At which biaxial strain in the (010) plane does the minimum direct gap of Ga4GeO8 (C2/m) come to 2.118 eV? The tolerance is 0.020 eV. Runs are done with PBE+D3 in SIESTA. Geometry relaxation was done separately, using PBEsol. The available settings are -2, -1, 0, +1 and +2 %. No others can be run.

Run 1, at +2 %: 2.009 eV.

Run one was at an extreme setting. The value was below the target. Only one direction is left to search. 0 % was tried next. Result: 2.240 eV.

By a straight line through the last two results, the target lies near +1.1 %. +1 % is the closest setting available. It yields 2.129 eV.

This is close enough. The search is complete after three runs.

Each run from the steps above is listed here. The order is the order of the runs.

```
strain (%),minimum direct gap (eV)
2,2.009
0,2.240
1,2.129
```